We search for the biaxial strain in the (111) plane that brings the density of MgO (rock salt) to 3.569 g/cm³, with a tolerance of 0.009 g/cm³. Each run uses rigid-ion Morse in LAMMPS 22 Jul 2025. The choice of settings is limited to -3.6, -2.4, -1.2 and 0 %.

The first run, at 0 %, gives 3.511 g/cm³. It is known that stretching a crystal usually lowers its density. The value so far is too low, so the next run uses -2.4 %, with a result of 3.631 g/cm³. Fitting a straight line to the last two results puts the target near -1.2 %. The run at -1.2 %, the nearest setting, gives 3.570 g/cm³. The result lies within the tolerance, and the target of 3.569 g/cm³ is met after three runs.